Which of 9 crystals that contain selenium reaches a band gap of 0.28 eV, within 0.03 eV? Each candidate is calculated in turn with r2SCAN in GPAW. Earlier calculations give the formation energy of each candidate, as listed in the table below.

```
candidate            formation energy (eV/atom)
Cd3PbSe2S2 (I4/mmm)                      −0.653
Cd2TeSe (P6_3mc)                         −0.640
Zn2HgTe2Se (P3m1)                        −0.484
Cd8TeSe3S4 (P3m1)                        −0.743
Zn2TeSe (R-3m)                           −0.354
ZnCd2SeS2 (Imm2)                         −0.842
WSe3 (P4/nmm)                             0.103
Pb4Te2SeS (Pmm2)                         −0.560
AlInSe3 (R-3)                            −0.782
```

Among crystals that contain selenium, a higher formation energy has mostly come with a smaller band gap in earlier results, which guides the selection. The first candidate is Cd3PbSe2S2, with a band gap of 0.00 eV. Since the result is too low, ZnCd2SeS2 is taken next, with its lower formation energy of −0.842 eV/atom. It gives 1.56 eV. Since the result is too high, Cd8TeSe3S4 is taken next, with its higher formation energy of −0.743 eV/atom. It gives 0.26 eV. This crystal is therefore the one sought, found after three runs.